The search covers 8 crystals of space group I4/mmm that contain tin, with the aim of finding a maximum zone-centre phonon frequency without LO shift of 235.5 cm⁻¹ (tolerance 4.0 cm⁻¹). Candidates were calculated one after another with PBEsol in VASP 6.6.1.

The table below lists the mean nearest-neighbour distance of each candidate as known from earlier calculations.

| candidate | mean nearest-neighbour distance (Å) |
|---|---|
| SnPb2SeS2 | 2.9213 |
| AgAuSn | 2.7680 |
| SrAg2Sn2 | 2.9146 |
| SnPb4Te5 | 3.1892 |
| Sn3Te2Se | 3.0282 |
| NiCuSn | 2.5197 |
| Zr3Sn | 3.0428 |
| NiAuSn | 2.6636 |

The choice of candidates relied on earlier results for crystals of space group I4/mmm that contain tin, in which the maximum zone-centre phonon frequency without LO shift is mostly lower where the mean nearest-neighbour distance is larger.

1. Starting with SnPb2SeS2, the maximum zone-centre phonon frequency without LO shift comes out as 167.5 cm⁻¹.
2. This is below the target, so a crystal with a smaller mean nearest-neighbour distance was chosen next: NiAuSn, whose mean nearest-neighbour distance is 2.6636 Å. It gives 204.7 cm⁻¹.
3. The value lies below the target. NiCuSn, whose mean nearest-neighbour distance is smaller at 2.5197 Å, was calculated next and gives 235.8 cm⁻¹.

The result matches the target of 235.5 cm⁻¹ within the tolerance, so this is the crystal sought.